### Adjustment of the lattice parameter a of MoTeO6 (P4/mmm) through the pressure

For MoTeO6 (P4/mmm), the pressure is sought at which a lattice parameter a of 5.241 Å is obtained, with a tolerance of 0.007 Å. All runs were carried out with PBE in VASP 6.6.1. Runs are possible at 0, 5, 10 and 20 GPa only, and no other settings were considered.

The initial run is performed at 10 GPa and gives 5.307 Å.

It is known that pressure usually shortens the lattice parameters. With the value so far too high, 20 GPa was therefore calculated next, giving 5.240 Å.

Since the deviation from 5.241 Å is within the tolerance, this setting was accepted and the search was terminated after two runs.